Which of 14 crystals that contain sulfur has a minimum direct gap of 2.469 eV within 0.080 eV? To answer this, the minimum direct gap was calculated candidate by candidate using LAK in VASP 6.6.1. Prior to these calculations, the crystal structures were relaxed with LDA.

Known values of the mean atomic mass for the candidates are as follows.

```
candidate,mean atomic mass (u)
Zn5CdTe3S3 (P3m1),76.5
RbNa5S6 (Amm2),32.7
Na5LiS6 (Amm2),26.2
Li7TaS6 (R3),30.1
Pb4Te2SeS (C2/m),149.4
Zn3Cd2Se2S3 (R3m),67.5
Sn4SeS7 (R3m),64.9
CsNa5S6 (Amm2),36.7
Zn5HgS6 (P3m1),60.0
Ag2Bi2Se3S (Imm2),112.8
K2PtS2 (Immm),67.5
Li2Bi2Se3S (Imm2),87.6
Ag3AuS2 (R32),97.5
Lu2CdS4 (spinel),84.4
```

Earlier results for crystals that contain sulfur show that those with a higher mean atomic mass mostly have a smaller minimum direct gap. This trend guided the choice of candidates. For Lu2CdS4, the first candidate, the calculated minimum direct gap is 1.854 eV. Too low. Moving to a lower mean atomic mass, the next candidate is Zn5HgS6 (60.0 u), which yields 1.899 eV. This is below the target, so a crystal with a lower mean atomic mass was chosen next: RbNa5S6, whose mean atomic mass is 32.7 u. It gives 2.400 eV. The result matches the target of 2.469 eV within the tolerance, so this is the crystal sought.